**Share of K replaced by Rb as a means to set the Debye temperature of K4ZnP2 (R-3m)**

The aim here is to find the share of K replaced by Rb that gives K4ZnP2 (R-3m) a Debye temperature of 181 K, within 2 K. All runs use PBEsol, in VASP. Values can be obtained at 25, 50, 75 and 100 %, but not in between.

A first run is made at 100 %. The result is 160 K. The opening run used the extreme setting at one end. Its result was too low. So the search moves inward to 75 %. This gives 169 K. By a linear estimate from the last two runs, the target lies at about 42 %. The next run is at 50 %, the closest setting. It gives 180 K. At 50 %, the value is 180 K. This meets the target.